# Finding the biaxial strain in the (100) plane that gives Ba2TiSnO6 (P4/mmm) a set mean nearest-neighbour distance

Task: find the biaxial strain in the (100) plane at which Ba2TiSnO6 (P4/mmm) has a mean nearest-neighbour distance of 2.1886 Å ± 0.0010 Å, using PET-OMat-S+D3(BJ) in UPET. The available settings are -1, 0, +1 and +2 %, and no others.

Starting point: 0 %, giving 2.1839 Å. The current result is too low. Because stretching a crystal usually moves its atoms apart, the step goes to +1 %. It gives 2.1885 Å. That meets the target 2.1886 Å within the tolerance. Search complete after two runs.